### Finding the pressure that gives TiPt (CsCl type) a desired lattice parameter a

We ask at which pressure the lattice parameter a of TiPt (CsCl type) reaches 3.16 Å, within 0.01 Å, and answer this with CHGNet 0.3.0 calculations in the chgnet package. Runs are available at 0, 3, 6 and 9 GPa and at no other settings.

The first run, at 0 GPa, gives 3.18 Å. The value so far is too high. Since pressure usually shortens the lattice parameters, the next run moved to 3 GPa, which gave 3.16 Å. This is close enough to 3.16 Å to satisfy the tolerance, and the search stops at this point.